We look for the biaxial strain in the (110) plane at which the volume per atom of BaCaTi2O6 (P4/mmm) reaches 12.646 Å³, within 0.040 Å³, and answer this with r2SCAN calculations in VASP. We restrict the search to 0, +1.5, +3 and +4.5 %, since the setup allows runs at these settings only.

Our first run uses 0 % and returns 12.125 Å³. The result so far is too low. Since stretching a crystal usually gives it more volume, the search moves to +1.5 %, which gives 12.381 Å³.

Drawing a straight line through the last two results, we expect the target at about +3.1 %. The closest setting we can use is +3 %, which gives 12.641 Å³. The result matches 12.646 Å³ within the tolerance, and the search stops after three runs.